### Finding the biaxial strain in the (100) plane that gives Fe3NiB4 (Pmn2_1) a chosen mean nearest-neighbour distance

For Fe3NiB4 (Pmn2_1) I look for the biaxial strain in the (100) plane at which the mean nearest-neighbour distance comes to 1.948 Å, within 0.001 Å, using SevenNet-0 calculations in SevenNet 0.13.0. The runs I have available cover 0, +0.75, +1.5 and +2.25 % and nothing in between.

To start, I take 0 % and get 1.944 Å. So far the result is too low, and I know that stretching a crystal usually moves its atoms apart. That points me to +1.5 %. It gives 1.954 Å. The linear estimate from the last two runs is about +0.60 %. The nearest setting I can use is +0.75 %, and there I obtain 1.948 Å. The result lies within the tolerance of the target, so I am done after three runs.